Using SIESTA with WC, we calculate the band gap of 15 crystals of space group Imm2 that contain phosphorus one at a time until one comes within 0.050 eV of 0.335 eV.

Earlier calculations give the formation energy of each candidate, as listed below.

| candidate | formation energy (eV/atom) |
|---|---|
| TaNbP2 | -1.0572 |
| In3SbAsP | -0.1334 |
| GaIn2AsP2 | -0.2322 |
| Al3Ga2As4P | -0.4306 |
| Al3Sb2As4P | -0.0312 |
| Al3As2P | -0.5150 |
| Al5As3P2 | -0.5216 |
| Al3SbAsP | -0.3603 |
| Ga5As3P2 | -0.3482 |
| In8Sb6AsP | -0.0839 |
| In5As3P2 | -0.2074 |
| Al5As4P | -0.5037 |
| GaSb2AsP2 | 0.2285 |
| Ga3SbAsP | -0.2323 |
| Al2GaAsP2 | -0.4973 |

The choice is guided by earlier results for crystals of space group Imm2 that contain phosphorus: those whose formation energy is higher mostly have a band gap that is smaller.

1. Our first calculation, for Al3Sb2As4P, yields 0.000 eV.
2. The last result is too low, which points to a crystal with a lower formation energy. For GaIn2AsP2, with -0.2322 eV/atom, we get 0.364 eV.

This crystal fits the target of 0.335 eV, which ends the search.